We want to find the biaxial strain in the (0001) plane at which KNbO3 (R3m) has a minimum optical phonon frequency of 170.8 cm⁻¹, give or take 0.4 cm⁻¹. To find it, we run PBEsol calculations in VASP 6.6.1. The available settings are limited to -2.25, -1.5, -0.75 and 0 %.

At -0.75 %, the first calculation yields 178.6 cm⁻¹.

Too high so far. To see which way the value moves, we make a second run at -2.25 %, which gives 170.8 cm⁻¹. The result is close enough to the target, so we are done after two runs.